**The transverse speed of sound of crystals of space group Imma and the choice of a suitable crystal**

Among 10 crystals of space group Imma, one is sought whose transverse speed of sound equals 4.204 km/s within 0.070 km/s. The candidates are calculated one after the other with MACE-MPA-0+D3(BJ) in MACE. The values of mean nearest-neighbour distance from earlier calculations are collected in the following table.

| candidate | mean nearest-neighbour distance (Å) |
|---|---|
| ZnAlInO4 | 1.98 |
| ScZnAlO4 | 1.97 |
| KNbWO6 | 2.05 |
| Si2PbN4 | 1.89 |
| ZrSnS4 | 2.57 |
| ScZnGaO4 | 2.02 |
| ScInN2 | 2.26 |
| ZnAlGaO4 | 1.94 |
| Ca3SiS | 2.73 |
| Y2Cu2SeSO2 | 2.33 |

The choice is guided by earlier results for crystals of space group Imma: where the mean nearest-neighbour distance is larger, the transverse speed of sound mostly takes a smaller value.

1. For ScZnGaO4, the first candidate, the calculation gives 3.724 km/s.
2. As the value falls short of the target, the next candidate should have a smaller mean nearest-neighbour distance. This is Si2PbN4, at 1.89 Å, which gives 4.232 km/s.

The search is thus complete: this crystal meets the requirement within the tolerance.